I search for the pressure that gives Sr2TaSnO6 (P4/mmm) a mean nearest-neighbour distance of 2.189 Å (tolerance 0.001 Å), calculating with PET-OMat-S in UPET. Runs are possible at 0, 2.5, 5 and 10 GPa only, so I have to work with those points.

First run at 0 GPa: 2.203 Å. The last result is too high, and pressure usually brings the atoms closer together. I therefore chose 5 GPa as the next setting. Result: 2.187 Å.

Since the target falls between 0 GPa and 5 GPa, the next run is at 2.5 GPa, which gives 2.194 Å. Between 2.5 GPa and 5 GPa there is no further setting to try. Their results bracket 2.189 Å, but neither falls within the tolerance. I note 5 GPa as the closest, with 2.187 Å, and a linear estimate of about 4.3 GPa for where 2.189 Å would be reached.

All runs described above are listed below in the order I made them.

| pressure (GPa) | mean nearest-neighbour distance (Å) |
|---|---|
| 0 | 2.203 |
| 5 | 2.187 |
| 2.5 | 2.194 |